I wanted to find the biaxial strain in the (001) plane at which YTaO4 (I-4m2) had a band gap of 2.96 eV, to within 0.01 eV, and ran r2SCAN calculations in GPAW to find it. Runs were possible at 0, +0.8, +1.6 and +2.4 % and at no other settings.

I started at 0 %, which gave 3.03 eV. The result from the first run, made at an end setting, was too high. Because no setting existed past that end, the search could only continue in one direction, and +1.6 % gave 2.91 eV.

The last two runs, joined by a straight line, pointed to about +0.93 %. The closest setting I could use was +0.8 %, and it gave 2.97 eV. That was within the tolerance of the target, so the search stopped there.